## Screening crystals of two elements by volume per atom

The task is to pick from 15 crystals of two elements the one whose volume per atom is 10.48 Å³, to within 0.70 Å³. Each candidate in turn is calculated with r2SCANh, using VASP. As a guide, here is the known mean atomic mass of every candidate.

```
candidate    structure  mean atomic mass (u)
AlN           wurtzite                    20
AlP        zinc blende                    29
InP        zinc blende                    73
SrO          CsCl type                    52
GaAs       zinc blende                    72
ZnTe            P6_422                    96
CaSe         rock salt                    60
ZnS             P6_3mc                    49
BeTe       zinc blende                    68
BP         zinc blende                    21
SnSe         rock salt                    99
HgTe       zinc blende                   164
InAs       zinc blende                    95
La2O3            P-3m1                    65
CeO2          fluorite                    57
```

A guide for crystals of two elements: when the mean atomic mass is higher, the volume per atom is mostly larger. Earlier results show this. The first candidate is La2O3. Its volume per atom comes out as 16.32 Å³. The result exceeds the target, so a lower mean atomic mass is needed. AlP has 29 u and gives 20.40 Å³. AlP breaks the rule, since its result moved away from the target. The mean atomic mass alone does not decide. We continue. Since the value is too high, the next candidate has a lower mean atomic mass. That is AlN, with 20 u. Its result is 10.32 Å³. This crystal fits. No further candidate is needed.